One of 13 crystals that contain zinc is to be found whose band gap is 5.0 eV, to within 0.2 eV. G0W0@PBE calculations in VASP treat one candidate at a time. The crystal structures were relaxed beforehand with PBE.

The mean atomic mass of each candidate is already known:

| candidate | structure | mean atomic mass (u) |
|---|---|---|
| Mg2ZnCdO4 | P3m1 | 36 |
| ZnCd2Te2Se | P3m1 | 104 |
| ZnCdSeS | Pmm2 | 72 |
| Mg3ZnO4 | R-3m | 25 |
| Zn3CdO4 | P3m1 | 47 |
| LiZnN | half-Heusler | 29 |
| CaZnO2 | P3m1 | 34 |
| Mg2ZnO3 | P-3m1 | 27 |
| MgZnS2 | P-4m2 | 38 |
| ZnSiN2 | R-3m | 30 |
| Zn2Be2SeS3 | P3m1 | 40 |
| SrZnNF | P4/nmm | 47 |
| LiZnAs | half-Heusler | 49 |

Since earlier results for crystals that contain zinc mostly pair a higher mean atomic mass with a smaller band gap, the search is guided by the mean atomic mass.

The first candidate is Zn2Be2SeS3. Its band gap comes out as 3.2 eV.

The result is below the target. A lower mean atomic mass is needed, so Mg3ZnO4 (25 u) comes next and gives 5.1 eV.

This is the crystal sought, and the search stops here after two runs.